**Finding the strain along [0001] under uniaxial stress that gives Ti5Ge3 (P6_3/mcm) its wanted uniaxial stress**

At which strain along [0001] under uniaxial stress does the uniaxial stress of Ti5Ge3 (P6_3/mcm) reach 6.668 GPa, within 0.800 GPa? Calculations with PBEsol in Quantum ESPRESSO answer this. Only the settings -3, -1.5, +1.5 and +3 % are available for a run, and the search stays within them.

The search begins at +1.5 %, which gives 3.685 GPa. The current result is too low. Since more stretching needs more tensile stress, the next run moves to +3 %, which gives 6.986 GPa. That is close enough to the target of 6.668 GPa, and the search ends here. Exactly 6.668 GPa would correspond to about +2.86 %, interpolating between the runs.